## Crystals of space group C2/m selected by formation energy

Among 13 crystals of space group C2/m, one with a formation energy of −2.74 eV/atom within 0.09 eV/atom is sought. Candidates are calculated one after another using SevenNet-0 in SevenNet.

Each candidate's mean nearest-neighbour distance has been determined in earlier calculations. The values are as follows.

| candidate | mean nearest-neighbour distance (Å) |
|---|---|
| YSc6InN8 | 2.25 |
| Zr2Nb3N5 | 2.22 |
| NbAlO4 | 1.88 |
| LuScSi2O7 | 1.74 |
| Mg2Sb2O7 | 1.94 |
| LaScCu2O4 | 1.94 |
| Al5GaAs6 | 2.65 |
| ZrTi5N6 | 2.12 |
| Na4CuAuP2 | 2.64 |
| LaTaFe4Si4 | 2.34 |
| Pb6Te5O | 2.97 |
| Sc4AlN5 | 2.18 |
| Sc2AlN3 | 2.14 |

For crystals of space group C2/m, previous results show a higher formation energy in most cases where the mean nearest-neighbour distance is larger. This relation directs the search. For the first candidate, Mg2Sb2O7, the calculation gives −1.85 eV/atom. A result above the target calls for a crystal with a smaller mean nearest-neighbour distance. The next candidate, LuScSi2O7 (1.74 Å), gives −3.26 eV/atom. By a linear estimate, the target corresponds to a mean nearest-neighbour distance of about 1.81 Å. NbAlO4, whose mean nearest-neighbour distance of 1.88 Å is nearest among the remaining candidates, yields −2.80 eV/atom. This crystal is therefore the one sought, and the search ends.